Worked exercise: using SevenNet-0 in SevenNet 0.13.0, determine the strain along [001] under uniaxial stress for which the uniaxial stress of TaNb5As2P4 (Imm2) equals −0.638 GPa to within 0.100 GPa. We are restricted to the settings -1, -0.5, +0.5 and +1 %, since runs are possible at these and at no others.

A first calculation at −1 % yields −1.382 GPa.

It is known that more stretching needs more tensile stress. With the present result too low, that points us towards −0.5 %, and the calculation there gives −0.683 GPa.

So −0.5 % is the answer, since it gives −0.683 GPa. This took two runs.